# Among crystals of space group Cm that contain selenium, a crystal with the wanted minimum direct gap

Among 11 crystals of space group Cm that contain selenium, the aim is to find a crystal with a minimum direct gap of 0.34 eV, within 0.05 eV. The calculations use r2SCAN+D3(BJ) in the unnamed plane-wave code and treat one candidate at a time. The crystal structures had been relaxed with PBE+D3(BJ) before these calculations. For every candidate, the mean atomic mass is known in advance. The values are as follows.

```
candidate     mean atomic mass (u)
BiSbSe3                     113.53
MoSeS                        68.99
Bi3SbTe5Se                  146.57
WMoSe2S2                     83.64
GaIn3Se4                     91.26
Ga3Te2Se                     90.56
In6TeSe2S3                   89.22
BiSb3Te2Se3S                109.84
W2Se3S                      106.11
WSeS                         98.29
InSb3Te2Se3S                100.43
```

Since earlier results for crystals of space group Cm that contain selenium show that those with a higher mean atomic mass mostly have a smaller minimum direct gap, the mean atomic mass of each candidate offered a guide to where its minimum direct gap would lie.

For the first candidate, In6TeSe2S3, the calculated minimum direct gap is 0.78 eV.

This is above the target, and BiSb3Te2Se3S is chosen next for its higher mean atomic mass of 109.84 u. It yields 0.54 eV.

With the value too high, a candidate with a higher mean atomic mass follows. BiSbSe3, whose mean atomic mass is 113.53 u, gives 0.40 eV.

The result lies above the target. The next candidate therefore has a higher mean atomic mass: Bi3SbTe5Se, at 146.57 u, which gives 0.37 eV.

With this, the search has found the crystal it was looking for after four runs.